**Strain along [11-20] under uniaxial stress needed for a chosen phonon-limited electron mobility at 300 K along the stress in AlN (wurtzite)**

Which strain along [11-20] under uniaxial stress brings the phonon-limited electron mobility at 300 K along the stress of AlN (wurtzite) to 915.3 cm²/(V s) within 2.0 cm²/(V s)? Runs with PBEsol in Quantum ESPRESSO answer this. For the mobility, the bands were fitted to HSE06 in VASP, and the electron–phonon couplings come from a GGA in Quantum ESPRESSO. Calculations exist for -2.25, -1.5, -0.75 and 0 % and for no other settings.

First run: 0 %, giving 925.4 cm²/(V s). After a first run at the end of the range that came out too high, only one direction is left. −0.75 % gives 914.9 cm²/(V s). This is within the tolerance, so the search ends. For exactly 915.3 cm²/(V s), interpolation gives about −0.721 %.